Which of 10 hafnium vacancies has a defect formation energy of 18.2 eV, within 0.6 eV? To answer this, the candidates are calculated one at a time with r2SCAN in VASP. For each candidate, the outward shift of the neighbours is already known from earlier calculations. The following table gives these values.

| candidate | crystal structure | defect | mean outward shift of neighbours (Å) |
|---|---|---|---|
| MgHf | R-3m | Hf vacancy, cell of 31 atoms | 0.01 |
| ZrHf3O8 | Amm2 | Hf vacancy (site 1 of 2), cell of 23 atoms | 0.03 |
| SrHfB2C2 | P-3m1 | Hf vacancy, cell of 23 atoms | -0.05 |
| Zr2Hf2C3N | R-3m | Hf vacancy, cell of 31 atoms | 0.12 |
| Hf2SiGeO8 | I-4 | Hf vacancy (site 2 of 2), cell of 23 atoms | 0.14 |
| HfV2 | cubic Laves | Hf vacancy, cell of 23 atoms | 0.11 |
| Hf2AlPt2Sb | I-42d | Hf vacancy, cell of 23 atoms | -0.01 |
| HfTiO4 | P2_1/m | Hf vacancy, cell of 23 atoms | 0.18 |
| HfTiCN | R3m | Hf vacancy, cell of 27 atoms | 0.10 |
| Hf2GaSb3 | P-4m2 | Hf vacancy, cell of 23 atoms | -0.09 |

For hafnium vacancies, a larger outward shift of the neighbours mostly goes with a higher defect formation energy. The search uses this as a guide.

1. The search starts with the Hf vacancy in SrHfB2C2. It gives 1.4 eV.
2. This is too low. So the next candidate should have a larger outward shift of the neighbours. It is the Hf vacancy in Hf2SiGeO8, with an outward shift of the neighbours of 0.14 Å. It gives 19.6 eV.
3. On a straight line through the last two points, the target lies at an outward shift of the neighbours of about 0.13 Å. The Hf vacancy in Zr2Hf2C3N, with 0.12 Å, is nearest among those left. Its result is 7.1 eV.

The wanted outward shift of the neighbours lies between 0.12 Å and 0.14 Å, judging by the results and the rule that guided the search. No untried candidate falls in this range. The search therefore ends here, after three runs. The closest value was 19.6 eV, for the Hf vacancy in Hf2SiGeO8.